## Finding the pressure at which ReO3 (ReO3 type) has the desired Fermi velocity

The aim is to find the pressure at which the Fermi velocity of ReO3 (ReO3 type) comes to 9.292 ×10⁵ m/s, within 0.030 ×10⁵ m/s. Calculations with PBE in FLEUR MaX-R8.1 are used for this. Before these calculations, the structures were relaxed with PBEsol, which is not the method used here. Calculations are possible at 0, 5, 10 and 20 GPa and at no other settings.

Starting at 10 GPa, the result is 9.017 ×10⁵ m/s. Too low. With one run only, the direction is unclear, and a second run at 0 GPa is made. It yields 8.686 ×10⁵ m/s.

Drawing a straight line through the last two results places the target at about 18.3 GPa. The run is made at 20 GPa, the nearest setting, and gives 9.308 ×10⁵ m/s. This value meets the tolerance, and no further runs are needed.